At what thickness of a film with (010) faces does the minimum direct gap of Zn2CdHgS4 (Cm) come to 1.64 eV? A result within 0.04 eV is accepted, and each run is made with PBEsol in GPAW. It is assumed that runs are possible at 3.9, 5.9, 7.9 and 9.9 Å and at no other settings.

A first run is made at 7.9 Å, and a value of 1.80 eV is obtained.

The value exceeds the target, but one run does not show which way to go. A further run at 5.9 Å is made, and 2.01 eV is obtained.

The last step went the wrong way, so the setting is moved to the other side, to 9.9 Å. This gives 1.61 eV.

The result agrees with the target within the tolerance, so the search is stopped after three runs.